The question is which biaxial strain in the (001) plane brings the minimum direct gap of SnSiO4 (P2_1/c) to 3.09 eV, with a tolerance of 0.03 eV. It is answered with r2SCAN calculations in VASP 6.6.1. Results can be obtained for -2.4, -1.2, 0, +1.2 and +2.4 %, and for no setting in between or beyond.

A first run at 0 % yields 2.93 eV. This is below the target, and one run does not show which direction raises it, so a second run is made at +2.4 %. It gives 2.67 eV.

From a straight line through the two latest points, the target lies at about −1.5 %. At −1.2 %, the nearest setting, the result is 3.09 eV. The result lies close enough to the target of 3.09 eV, so no further run is needed.